## Matching a prescribed Young's modulus within a set of crystals with the rock-salt structure

Which of 13 crystals with the rock-salt structure has a Young's modulus of 224 GPa, within 20 GPa? We calculate Young's modulus for one candidate at a time, at the LDA level with GPAW 26.7.0.

For each candidate, the volume per atom from earlier calculations is shown below.

| candidate | volume per atom (Å³) |
|---|---|
| CeTe | 29.5 |
| GeC | 10.0 |
| VC | 8.6 |
| TiB | 11.1 |
| NbC | 10.8 |
| LaAs | 27.9 |
| ScAs | 19.2 |
| CrN | 8.0 |
| SnS | 22.9 |
| LaS | 24.0 |
| NbGe | 17.1 |
| TiN | 9.1 |
| HfN | 11.1 |

The choice of candidates relies on a trend from earlier results for crystals with the rock-salt structure: a larger volume per atom mostly goes with a lower Young's modulus.

Starting with NbC yields 556 GPa. Since the value is too high, LaS is tried next, having a larger volume per atom of 24.0 Å³. It yields 115 GPa. Next comes ScAs, whose volume per atom of 19.2 Å³ is closest to the linear estimate of 20.7 Å³. Its result is 151 GPa. A smaller volume per atom is needed, and NbGe (17.1 Å³) is calculated next, returning 164 GPa. Next is TiB, whose volume per atom of 11.1 Å³ is smaller. Its result is 227 GPa. This crystal is the one sought, and the search ends after five runs.